For ScInN2 (R-3m), the pressure is sought at which a mean nearest-neighbour distance of 2.250 Å is obtained, with a tolerance of 0.001 Å. All runs were carried out with PBEsol in VASP 6.6.1. The settings accessible to the calculations are restricted to 0, 2, 4 and 8 GPa.

The search is started at 0 GPa, which yields 2.264 Å.
It is known that pressure usually brings the atoms closer together. With the value so far too high, 2 GPa was therefore calculated next, giving 2.256 Å.
The last two runs define a straight line that meets the target near 3.5 GPa. The closest setting that can be used is 4 GPa, which gives 2.249 Å.
This is within the tolerance of the target, 2.250 Å, and the search was ended after three runs.